Calculations with PBE in VASP were run on one candidate at a time to find which of 13 crystals of three elements had a minimum direct gap of 0.90 eV, within 0.20 eV. For each candidate, mean nearest-neighbour distance was available from earlier calculations and is shown here.

```
candidate,structure,mean nearest-neighbour distance (Å)
Si3CO8,P3m1,1.507
MgCd2Se3,P6_3mc,2.641
Al5Sb2As3,R3m,2.525
GaAl3As4,Pm,2.480
Zr3HfS8,I-42m,2.517
SnSiO3,cubic perovskite,2.009
Al4As3P,R3m,2.442
GaAl3N4,R-3m,2.051
HfGeO3,Amm2,1.964
Li2HfF6,P-31m,2.025
Zn4Te3Se,R3m,2.601
GeSnO3,cubic perovskite,2.196
CaMgF4,P4/mmm,2.245
```

In earlier results for crystals of three elements, a smaller minimum direct gap was mostly found where the mean nearest-neighbour distance was larger. This trend guided the search.

For the first candidate, GaAl3N4, the calculated minimum direct gap was 3.63 eV. Being too high, the value called for a crystal with a larger mean nearest-neighbour distance. Al4As3P, at 2.442 Å, was chosen and gave 1.92 eV. Since the last result exceeded the target, Zn4Te3Se was tried next, as its mean nearest-neighbour distance of 2.601 Å was larger. It gave 0.60 eV. The last two results, joined by a straight line, suggested a mean nearest-neighbour distance of about 2.565 Å. The next run was therefore for Al5Sb2As3, at 2.525 Å, and gave 0.48 eV. With Al5Sb2As3, the value went the wrong way despite the rule of thumb, so mean nearest-neighbour distance was not the only factor. The search was continued. Being too low, the value called for a crystal with a smaller mean nearest-neighbour distance. GaAl3As4, at 2.480 Å, was chosen and gave 1.05 eV. Its result lay close enough to the target of 0.90 eV, so this was the crystal that was looked for.